Calculations with r2SCAN in VASP 6.6.1 are used to find, among 12 sheets that contain sulfur, one whose electron affinity is 6.43 eV within 0.07 eV. Candidates are taken one at a time. The geometries were taken from an earlier relaxation with PBE+D3(BJ). Earlier calculations provide the band gap of every candidate, as listed in the following table.

```
candidate,form,band gap (eV)
WMoSe2S2,single layer,1.80
InS,2 layers,1.87
GeS2,2 layers,1.69
ZrSnS4,4 layers,0.32
Hf2TiSnS8,single layer,0.95
Hf3Se2S4,single layer,1.16
GaS,3 layers,2.18
PtS2,2 layers,0.92
Pd3P2S8,2 layers,1.83
LaBiS2O,2 layers,0.83
Zr2Hf2Se3S5,2 layers,0.86
ZrS2,single layer,1.42
```

Previous work on sheets that contain sulfur shows that a larger band gap usually goes with a smaller electron affinity. Within sheets that contain sulfur, this serves as a guide when choosing which candidate to calculate.

First, Pd3P2S8 is calculated, giving an electron affinity of 4.73 eV.

This is too low, so the next candidate has a smaller band gap: ZrSnS4, with 0.32 eV. It gives 6.44 eV.

The crystal sought has therefore been found, after two runs.